The task: among 9 films with (10-10) faces, find one with an electron affinity of 3.83 eV, give or take 0.07 eV. Each candidate is calculated separately with PBE+D3(BJ), using VASP 6.6.1. The atomic positions and cell shapes were taken from a relaxation with PBE. For each candidate, the band gap is known from earlier calculations and is shown in the table.

```
candidate,crystal structure,film,band gap (eV)
MgZnO2(10-10),R-3m,3.5 Å,1.377
AlN(10-10),P6_3/mmc,14.3 Å,1.756
Si5SnC6(10-10),P31m,14.3 Å,1.739
CdS(10-10),wurtzite,14.6 Å,1.357
ZnO(10-10),wurtzite,5.7 Å,1.304
SiC(10-10),wurtzite,"16.1 Å, H-capped",2.547
GaP(10-10),wurtzite,16.8 Å,1.405
AlAs(10-10),wurtzite,7.0 Å,1.615
GaN(10-10),wurtzite,5.6 Å,1.790
```

Earlier results for films with (10-10) faces show that those with a larger band gap mostly have a smaller electron affinity. We use this to guide the choice. Our first calculation is for CdS(10-10), and it gives an electron affinity of 4.60 eV. That's above the target. Next is AlN(10-10), whose band gap is larger at 1.756 eV, and it gives 2.86 eV. Drawing a straight line through the last two points, we expect the target near a band gap of 1.534 eV. The closest candidate left is AlAs(10-10), at 1.615 eV. Its result is 3.77 eV. The result is close enough, so the search can stop here with this crystal.